Goal: find the biaxial strain in the (010) plane that gives InOF (Fddd) a density of 6.15 g/cm³, to within 0.01 g/cm³. Each run is a PBE calculation in SIESTA 5.4.2. The available settings are -0.75, 0, +0.75 and +1.5 %. No other settings can be run.

At 0 %, the first run gives 6.19 g/cm³.

So far the result is too high. We know that stretching a crystal usually lowers its density. This points to +1.5 %, which gives 6.10 g/cm³.

A linear estimate from the last two runs points to about +0.67 %. We run the nearest setting, +0.75 %, and get 6.15 g/cm³.

The result meets the tolerance. We stop here.